Using the unnamed code with r2SCAN, we search for the biaxial strain in the (010) plane at which Si (C2/m) has a mean nearest-neighbour distance of 2.380 Å, to within 0.002 Å. Runs can be done at 0, +1.2, +2.4 and +3.6 %, but not at any setting in between or beyond.

The search begins at 0 %, with a result of 2.340 Å. The current result is too low. Given that stretching a crystal usually moves its atoms apart, the setting +1.2 % is the sensible next step, and it yields 2.355 Å. A straight line through the last two runs reaches the target at about +3.2 %. The nearest available setting is +3.6 %, which gives 2.380 Å. That falls close enough to 2.380 Å, and the search is done.

Here is the full list of runs, kept in the order in which we made them.

```
strain (%)	mean nearest-neighbour distance (Å)
0	2.340
1.2	2.355
3.6	2.380
```